**Finding the biaxial strain in the (001) plane at which NiPtSi2 (P2_1) has the desired density**

Calculations with PBE, run in SIESTA, are used to find the biaxial strain in the (001) plane that gives NiPtSi2 (P2_1) a density of 9.16 g/cm³ within 0.01 g/cm³. Calculations are possible at 0, +1, +2 and +3 % and at no other settings.

At 0 %, the first calculation yields 9.25 g/cm³. As stretching a crystal usually lowers its density, and the present result is too high, the setting +2 % lies on the appropriate side. Its run gives 9.17 g/cm³. The result lies within the tolerance of the target value, so the search is complete after two runs.